Using r2SCAN in VASP, we look for the share of Se replaced by S that brings the density of GaAgHg2Se4 (I-42m) to 6.2 g/cm³, within 0.1 g/cm³. Any answer must be taken from the settings that can actually be run, which are 0, 25, 50, 75 and 100 %.

At 0 %, the first value obtained is 6.8 g/cm³. The first setting tried sits at the edge of the range, and the result was too high. Only settings on one side are left to try. 25 % comes next and yields 6.7 g/cm³.

Since the last step fell short of the target while moving the right way, we continue to 75 %. The result is 6.4 g/cm³. The result moved towards the target without reaching it, so 100 %, further along, is next. It yields 6.2 g/cm³. That is within the tolerance, and the search is complete.